At what biaxial strain in its plane does the electron affinity of Ga3TeSeS (single layer) come to 4.20 eV, within a tolerance of 0.03 eV? This is settled by calculations at the r2SCAN level in GPAW. Calculations are, however, available only at 0, +0.75, +1.5 and +3 %, so the answer must be drawn from these settings alone.

The calculation at +0.75 % returns 3.83 eV. To learn how the value responds, a second calculation is carried out at +3 %, the first having come out too low. It yields 4.22 eV. As this is within the tolerance of the target, the search is complete, having required two runs in all.